**Search over strain along [010] under uniaxial stress for a target band gap in ZrPtS4 (P2/m)**

Below, the strain along [010] under uniaxial stress is varied for ZrPtS4 (P2/m) until its band gap lies within 0.01 eV of 0.51 eV. The calculations were done in FLEUR with LDA. The atomic positions and cell shapes were taken from a prior relaxation with PBE+D3(BJ). Results can be looked up for the settings -1.2, 0, +1.2 and +2.4 %, but not for any intermediate setting.

The first run, at 0 %, gives 0.48 eV.

The result is below the target. A single run does not tell us the direction, so a second one follows at +1.2 %, giving 0.44 eV.

A linear estimate from the last two runs puts the target near −0.9 %. We use the closest available setting, −1.2 %, and get 0.51 eV.

This is within the tolerance, so the search stops here.

The following table gathers the runs discussed above and keeps the order in which they were made.

```
strain (%)  band gap (eV)
0                    0.48
1.2                  0.44
−1.2                 0.51
```